Among 10 crystals that contain aluminium, one with a band gap of 0.9 eV (tolerance 0.1 eV) is sought. Each candidate is calculated separately, WC in SIESTA. Before the calculations, each structure was relaxed using PBE. The table lists the mean atomic mass, known beforehand, for each candidate.

| candidate | mean atomic mass (u) |
|---|---|
| Al2O3 (R-3c) | 20 |
| Ti3AlN4 (C2/m) | 28 |
| AlInBAs3 (P3m1) | 63 |
| Al2Ga2InAs4P (Cm) | 64 |
| AlIn2N3 (P-3m1) | 50 |
| LaAl2BiO6 (R32) | 50 |
| AlCuPt (Imm2) | 95 |
| Al2GaPN2 (P2_1) | 30 |
| Al2BAsN4 (Pm) | 24 |
| La2YAl3O9 (P-3m1) | 39 |

Earlier results for crystals that contain aluminium show that those with a higher mean atomic mass mostly have a smaller band gap. This guides the choice of the next candidate.

Starting with Al2GaPN2: 2.6 eV.

To bring the value down, AlIn2N3 is chosen for its higher mean atomic mass (50 u). Result: 0.9 eV.

This crystal matches the target within the tolerance, which ends the search after two runs.